## Which of the films that contain zirconium has the wanted ionisation energy?

The search covers 15 films that contain zirconium, looking for an ionisation energy of 4.392 eV within 0.200 eV. I calculated the ionisation energy for one candidate at a time, with r2SCAN in VASP 6.6.1. Previous calculations provide the mean nearest-neighbour distance of all candidates, as follows:

```
candidate,crystal structure,film,mean nearest-neighbour distance (Å)
ZrSiS(100),P4/nmm,7.0 Å,2.52
ZrTiO4(100),Pmma,7.8 Å,1.93
ZrSeS(110),Imma,5.3 Å,2.47
ZrHfS4(100),I-4m2,7.6 Å,2.44
ZrO2(100),Pca2_1,10.5 Å,2.03
ZrSeO(100),P4/nmm,5.5 Å,2.32
ZrS2(100),Pca2_1,9.6 Å,2.47
Zr2HfS6(10-10),P-3m1,8.1 Å,2.44
ZrGeO4(001),I4_1/a,7.9 Å,1.83
Sr2ZrTiO6(100),I4/m,11.2 Å,2.05
ZrSiGe2O8(100),Cmmm,9.3 Å,1.83
ZrTiPt2Si2(100),Pmn2_1,3.8 Å,2.53
ZrSO(100),P4/nmm,3.6 Å,2.26
ZrSiC2(11-20),R3m,6.6 Å,1.92
SrZrPI(11-20),R3m,4.0 Å,2.73
```

Earlier results for films that contain zirconium show that those with a larger mean nearest-neighbour distance mostly have a lower ionisation energy. That gives a sensible way to choose which candidate to try.

1. I started with ZrGeO4(001), which gives 7.826 eV.
2. This is more than the target, which points toward a larger mean nearest-neighbour distance. ZrSeS(110), with 2.47 Å, gives 6.026 eV.
3. The value is too high. Going to a larger mean nearest-neighbour distance leads to SrZrPI(11-20) at 2.73 Å, which gives 2.615 eV.
4. Drawing a straight line through the last two points, the target should lie near a mean nearest-neighbour distance of 2.59 Å. The closest remaining candidate is ZrTiPt2Si2(100) at 2.53 Å, which gives 4.371 eV.

This crystal is the answer, since its result is within the tolerance of the target.